Problem: at which biaxial strain in the (110) plane does the mean nearest-neighbour distance of CdTe (rock salt) reach 3.010 Å, to within 0.002 Å? This is answered by calculations with SCAN in VASP 6.6.1. Calculations can only be run at the following settings: -1.5, -0.75, 0, +0.75 and +1.5 %.

We start at +1.5 % and obtain 3.033 Å. So far the result is too high, and stretching a crystal usually moves its atoms apart. This points to 0 %, where we obtain 3.031 Å. The step was in the correct direction yet fell short, so we move further, to -0.75 %, and obtain 3.009 Å. This is within the tolerance of the target, so the search ends here. By interpolation, the setting for exactly 3.010 Å is about -0.716 %.